This section locates the biaxial strain in the (001) plane at which the calculated strain normal to the plane of TaNbP2 (Pc) equals -1.168 %, within 0.100 %. All runs use LDA in VASP 6.6.1. No setting other than -1.5, -0.75, +0.75 and +1.5 % can be sampled.

A first calculation at -1.5 % returns 1.431 %. The value obtained so far is too high. It is known that a crystal that is stretched in a plane usually gets thinner across it, so the search moves to -0.75 % and obtains 0.669 %. Drawing a straight line through the last two results points to about +1.06 %. The run at +0.75 %, closest to this, gives -0.628 %. A linear estimate from the last two points places the target near +1.37 %. We run the closest setting, +1.5 %, and obtain -1.225 %. The search is complete after four runs, since this value matches the target within the tolerance.